For ZnCO3 (R-3c), the pressure is sought at which the Debye temperature comes to 556 K (within 3 K). The runs use PBEsol in Quantum ESPRESSO 7.5. Only the settings 0, 2.5, 5 and 10 GPa are available for runs.

At 2.5 GPa the first run gives 572 K. Too high. With one run the direction is unknown, so a second run is made at 10 GPa. It gives 612 K. The last two runs give a linear estimate of about -0.5 GPa. At 0 GPa, the nearest available setting, the result is 554 K. That is within the tolerance. The search stops here, after three runs.